The question here is at which biaxial strain in the (100) plane the band gap of CuBSe2 (I-42d) reaches 1.574 eV, within 0.005 eV. We answer it with PBEsol calculations in GPAW with local orbitals. The crystal structures were relaxed beforehand with HSE06, and these calculations start from those structures. Keep in mind that runs are possible only at -0.5, 0, +0.5 and +1 %, and at no other setting.

At +1 %, our first calculation comes out at 1.641 eV. Starting at the edge of the available settings gave a value above what we want. Nothing lies past that edge, so the search can only continue inward, with +0.5 %. That run gives 1.609 eV. The linear estimate from the last two runs is about −0.05 %. We take 0 %, the nearest setting we have, which gives 1.577 eV. This result is close enough to the target of 1.574 eV, which ends the search.